Among 12 crystals that contain aluminium, we look for a mean nearest-neighbour distance of 2.5747 Å, within 0.0300 Å. Calculations with LAK in VASP 6.6.1 handle one candidate at a time. The following table lists the known mean atomic mass of each candidate:

| candidate | structure | mean atomic mass (u) |
|---|---|---|
| Al2InAs3 | I-4m2 | 66 |
| Al2AsP | P-4m2 | 40 |
| ZnAl | R-3m | 46 |
| Sr2NbAlO6 | P4/mmm | 39 |
| InAlN2 | P-6m2 | 42 |
| YAlN2 | R3m | 36 |
| AlAgPt2Mo12 | P2/m | 105 |
| Al2InAsP2 | P3m1 | 51 |
| AlPt2Ir2As | P4mm | 146 |
| AlMo3 | Fm-3m | 79 |
| AlInO3 | cubic perovskite | 38 |
| AlB2 | P6/mmm | 16 |

The choice of candidates draws on a trend seen in crystals that contain aluminium. There, a higher mean atomic mass mostly goes with a larger mean nearest-neighbour distance.

1. Starting with Sr2NbAlO6, we get 2.1000 Å.
2. This is below the target. A candidate with a higher mean atomic mass should help, and AlAgPt2Mo12 has one, at 105 u. Its result is 2.5564 Å.

The result falls within the tolerance. This is the crystal the search set out to find.